**Search of crystals of space group I4/mmm for a given Fermi velocity**

Which of 12 crystals of space group I4/mmm has a Fermi velocity of 3.0 ×10⁵ m/s, within 0.5 ×10⁵ m/s? The Fermi velocity is calculated with LDA in GPAW 26.7.0, one candidate at a time. Before these calculations, each structure was relaxed with r2SCAN.

Each candidate's mean atomic mass is known beforehand and listed below.

| candidate | mean atomic mass (u) |
|---|---|
| Ni3Sn | 73.7 |
| In | 114.8 |
| Cr2In | 72.9 |
| InNi2Cu | 73.9 |
| VRh2Sn | 93.9 |
| V2In | 72.2 |
| Pt2Si | 139.4 |
| WGe2 | 109.7 |
| Ag3Sn | 110.6 |
| InCuAu2 | 143.1 |
| Pd3Sn | 109.5 |
| Cd | 112.4 |

For crystals of space group I4/mmm, earlier results link a higher mean atomic mass mostly to a higher Fermi velocity. The search uses this to choose candidates. The first candidate is InNi2Cu, with a Fermi velocity of 6.7 ×10⁵ m/s. To bring the value down, V2In with a lower mean atomic mass (72.2 u) is calculated next: 3.3 ×10⁵ m/s. The value falls inside the tolerance, so the search stops with this crystal.